Search among crystals that contain strontium for a set elastic constant C11

We search 9 crystals that contain strontium for an elastic constant C11 of 106.9 GPa, allowing 2.0 GPa. The elastic constant C11 of each candidate is computed separately with PBE in Quantum ESPRESSO.

Below is the formation energy of each candidate, as obtained in earlier calculations.

| candidate | formation energy (eV/atom) |
|---|---|
| Sr6BiSbN2 (Fm-3m) | -0.9073 |
| SrLa2In (Heusler) | -0.1219 |
| Sr6BiAsN2 (Fm-3m) | -0.8752 |
| Sr2TiPbO6 (Fm-3m) | -2.3587 |
| SrBr2 (fluorite) | -2.2384 |
| Sr6BiPN2 (Fm-3m) | -0.8298 |
| SrCaF4 (P4/mmm) | -3.9206 |
| SrS (rock salt) | -2.1699 |
| SrTe (rock salt) | -1.7478 |

The choice is guided by earlier results for crystals that contain strontium: where the formation energy is higher, the elastic constant C11 is mostly lower.

The first candidate is Sr6BiSbN2, and its elastic constant C11 comes out as 94.0 GPa.

The result falls short of the target. We move to a lower formation energy and take SrTe (-1.7478 eV/atom), which yields 75.2 GPa.

With SrTe, the result moved away from the target despite its formation energy. The formation energy is therefore not all that counts, and we continue. To raise the value, the next candidate has a lower formation energy. This is Sr2TiPbO6 at -2.3587 eV/atom, giving 254.5 GPa.

From the last two results, a linear estimate points to a formation energy of roughly -1.8558 eV/atom. Among those left, SrS is closest with -2.1699 eV/atom. It returns 107.9 GPa.

The result is close enough to 106.9 GPa, and this crystal completes the search.